**Searching films that contain titanium for a given density of states near the Fermi level**

The question is which of 11 films that contain titanium has a density of states near the Fermi level of 0.76 states/eV per atom, within 0.04 states/eV per atom. The density of states near the Fermi level is calculated with PBE in VASP, for one candidate at a time. Earlier calculations give the mean nearest-neighbour distance for every candidate. They are listed below.

| candidate | crystal structure | film | mean nearest-neighbour distance (Å) |
|---|---|---|---|
| TiBeB(11-20) | P-6m2 | 6.6 Å | 2.00 |
| TiTa(110) | CsCl type | 6.9 Å | 2.74 |
| HfTi2Ni3(100) | – | 8 Å, Hf at the surface | 2.51 |
| TiSiGe(110) | F222 | 4.3 Å | 2.52 |
| HfTiC2(10-10) | R-3m | 4.6 Å | 2.07 |
| Ti3Al2Ga(001) | P2/m | 6.9 Å | 2.77 |
| HfTi2TaSi4(010) | – | 10 Å, Ta at the surface | 2.50 |
| TiTaO4(010) | Cmmm | 13.6 Å | 1.98 |
| Ti2CN(110) | P4/mmm | 4.3 Å | 2.08 |
| HfTi2N3(10-10) | P-3m1 | 5.4 Å | 1.96 |
| TiCu(100) | P4/nmm | 6.2 Å | 2.56 |

Among films that contain titanium, the mean nearest-neighbour distance and the density of states near the Fermi level mostly rise together. So a larger mean nearest-neighbour distance points to a higher density of states near the Fermi level. This guides the next choice.

HfTiC2(10-10) is the first candidate. Its density of states near the Fermi level is 0.85 states/eV per atom.

Since this is too high, TiBeB(11-20) is chosen next. Its mean nearest-neighbour distance, 2.00 Å, is smaller. It gives 0.78 states/eV per atom.

The value is close enough to 0.76 states/eV per atom. This crystal is therefore the answer.